Among 12 crystals that contain tungsten, I look for one with a mean nearest-neighbour distance of 2.891 Å, allowing 0.030 Å either way. Each candidate is calculated separately with PBEsol in GPAW.

The mean atomic mass of each candidate is already known and is listed below.

```
candidate         mean atomic mass (u)
WMoO6 (Amm2)                      47.0
Pd2W3Si4 (C2/m)                   97.4
WSn2 (P6_222)                    140.4
WMoC (R3m)                        97.3
WMo5C6 (Amm2)                     61.3
Ta4WC5 (Immm)                     96.8
WMoB8 (Pmmm)                      36.6
VWN2 (Pmm2)                       65.7
TaNb2Al2W3 (C2)                  121.5
W2MoO9 (Cmmm)                     50.6
Ba2NiWS6 (Fm-3m)                  71.0
WMo (I4_1/amd)                   139.9
```

I choose the next candidate using a trend from earlier results: in crystals that contain tungsten, a higher mean atomic mass mostly comes with a larger mean nearest-neighbour distance.

For WMoB8, the first crystal I calculate, the result is 1.865 Å. That is too low, so I turn to a crystal with a higher mean atomic mass: WMo, whose mean atomic mass is 139.9 u. It gives 2.721 Å. The result lies below the target. Next I take WSn2, with a higher mean atomic mass of 140.4 u, and obtain 2.887 Å. With this crystal I have found the one with 2.891 Å, after three runs in all.